Tuning the density of HfTiO4 (Pc) by strain along [010] under uniaxial stress

For HfTiO4 (Pc), we look for the strain along [010] under uniaxial stress that gives a density of 7.23 g/cm³, accepting a deviation of 0.01 g/cm³. The runs are done with MACE at the MACE-MPA-0 level. In this protocol, the allowed settings are fixed to 0, +1.2, +2.4 and +3.6 %. Intermediate settings cannot be run.

The first run, at +3.6 %, gives 7.17 g/cm³. Known from physics: stretching a crystal usually lowers its density. With the current value too low, the search moves to +1.2 % and obtains 7.23 g/cm³. The target is reached within the tolerance after two runs, and the search is complete.